Here we search 12 crystals of 5 elements for one with a density of 3.41 g/cm³, with a tolerance of 0.20 g/cm³. Each step is a PET-OMAD-S+D3(BJ) calculation in UPET for a single candidate.

The table below gives the mean atomic mass of each candidate, which we know beforehand.

```
candidate      structure  mean atomic mass (u)
WMoTeSe2S             Pm                   100
KSrHfBiO6          F-43m                    61
Na3LiVInO6            P1                    28
Y3AlGa3InN8           Pm                    46
WMoTe2SeS         Pmn2_1                   108
BaCaHfTiO6           I-4                    50
MgZn3Si2Sn2N8         C2                    39
KLaMgMoO6          F-43m                    39
AlGa3B4P4N4        P-6m2                    29
GaAg2BTe3Se           P1                    95
SrCaTiSnO6          Pmmm                    39
Bi2Sb2Te2Se3S         Pm                   119
```

A useful pattern from earlier results: among crystals of 5 elements, a higher mean atomic mass mostly comes with a higher density. We will use this as a guide.

The first candidate is SrCaTiSnO6, and its density comes out as 5.34 g/cm³. To bring the value down toward the target, we try Na3LiVInO6, with a lower mean atomic mass of 28 u. The result is 3.36 g/cm³. This crystal matches the target closely enough, and the search is complete.